**Matching a desired effective hole mass within crystals that contain lead**

The aim is to identify, from 11 crystals that contain lead, a crystal whose effective hole mass equals 0.649 mₑ with a tolerance of 0.050 mₑ. Candidates are calculated one after another with PBE in VASP 6.6.1. Prior to these calculations, all structures were relaxed using PBEsol. Previously computed values of the minimum direct gap are collected for all candidates in the following table.

<table>
<tr><th>candidate</th><th>minimum direct gap (eV)</th></tr>
<tr><td>ZnPbTe2 (R3m)</td><td>1.5</td></tr>
<tr><td>CaZr2PbO6 (Amm2)</td><td>3.4</td></tr>
<tr><td>Pb2O3 (P2_1/c)</td><td>1.2</td></tr>
<tr><td>HgPbSeS (P3m1)</td><td>0.8</td></tr>
<tr><td>HfTiPb2O6 (P4mm)</td><td>2.9</td></tr>
<tr><td>ZrSnPb2O6 (I4mm)</td><td>2.7</td></tr>
<tr><td>SiPbC2 (P3m1)</td><td>0.7</td></tr>
<tr><td>SrZr2PbO6 (I-42m)</td><td>3.5</td></tr>
<tr><td>Zn3PbTe4 (P6_3mc)</td><td>1.1</td></tr>
<tr><td>HfSnPb2O6 (Pmm2)</td><td>2.5</td></tr>
<tr><td>TiSnPb2O6 (Fm-3m)</td><td>2.6</td></tr>
</table>

In the case of crystals that contain lead, earlier work shows that a larger minimum direct gap is largely associated with a larger effective hole mass, and the search is steered accordingly. The first candidate, CaZr2PbO6, gives an effective hole mass of 0.720 mₑ. As this exceeds the target, a crystal with a smaller minimum direct gap is chosen next: ZrSnPb2O6, with 2.7 eV, which gives 0.672 mₑ. Agreement with 0.649 mₑ is achieved within the tolerance, identifying this crystal as the one sought.